Adjustment of the distance to the site's neighbours of Hf3N4 (I-43d) by share of Hf replaced by Mn

The following runs, performed with PET-OMat-S in UPET, seek the share of Hf replaced by Mn that brings the distance to the site's neighbours of Hf3N4 (I-43d) to 2.3131 Å, with a tolerance of 0.0008 Å. Calculations are available only at the following settings: 0, 4.17, 8.33 and 16.67 %.

Starting at 8.33 %, the value obtained is 2.3151 Å.
The result lies above the target. To establish the direction of the trend, a second run is performed at 16.67 %, with the result 2.3127 Å.
With this result inside the tolerance, the search is complete after two runs.
If the runs are interpolated, a value of precisely 2.3131 Å corresponds to a setting of approximately 15.28 %.